# Which thickness of a film with (110) faces gives BeSe (zinc blende) the minimum direct gap we want

For BeSe (zinc blende), I look for the thickness of a film with (110) faces at which the minimum direct gap comes to 3.95 eV, within 0.07 eV, using HSE06@PBE in GPAW. The structures come from an earlier relaxation with r2SCAN, not with the method used here. The available runs cover 3.7, 9.2, 14.6 and 20.1 Å, with nothing in between.

Starting at 3.7 Å, I get a value of 5.06 eV.
The first run was made at an extreme of the available settings, and the value obtained was too high. Only the settings on one side therefore remain, and 9.2 Å is taken next. It gives 3.91 eV.
This meets the target 3.95 eV within the tolerance, so no further runs are needed.